### Matching a required effective electron mass among crystals of space group Pmm2

Goal: an effective electron mass of 0.719 mₑ, within 0.030 mₑ, among 12 crystals of space group Pmm2. Candidates are run singly with PBEsol in SIESTA 5.4.2. All structures had been relaxed with r2SCAN before these calculations.

The table lists the minimum direct gap of every candidate, taken from earlier calculations.

```
candidate   minimum direct gap (eV)
CaSn2PbO6                      1.92
ZrSiGe2O6                      2.23
CaZr2PbO6                      3.21
ZrHfGe2O6                      1.84
Cd8Te7Se                       0.55
Mg8Te7Se                       2.26
ZrTiGe2O6                      2.06
K2NbSbO6                       1.40
NbPb2BiO6                      1.65
Ba3HfTi2O9                     2.49
Zn8Te7Se                       1.13
ZrHfPb2O6                      2.38
```

For crystals of space group Pmm2, earlier results link a larger minimum direct gap to a larger effective electron mass in most cases. This trend guides which candidate comes next. Candidate one, ZrHfGe2O6, yields 0.581 mₑ. The result is below target. Next is Mg8Te7Se, with a larger minimum direct gap of 2.26 eV, giving 0.180 mₑ. For Mg8Te7Se, the result departs from the target despite its minimum direct gap. The search goes on. Ba3HfTi2O9 follows, chosen for its larger minimum direct gap of 2.49 eV. Result: 0.726 mₑ. The result lies within the tolerance, so the search stops at this crystal.